This section asks one question. What biaxial strain in the (001) plane gives InSb (zinc blende) a density of 5.425 g/cm³, within 0.010 g/cm³? Runs with r2SCAN in VASP 6.6.1 settle it. We can compute results at -1.5, 0, +1.5 and +3 %, and at no other setting.

The first run, at 0 %, gives 5.571 g/cm³. The current result is too high. Because stretching a crystal usually lowers its density, the search turned to +3 %, which gave 5.426 g/cm³. This matches the target within the tolerance, so the search ends after two runs.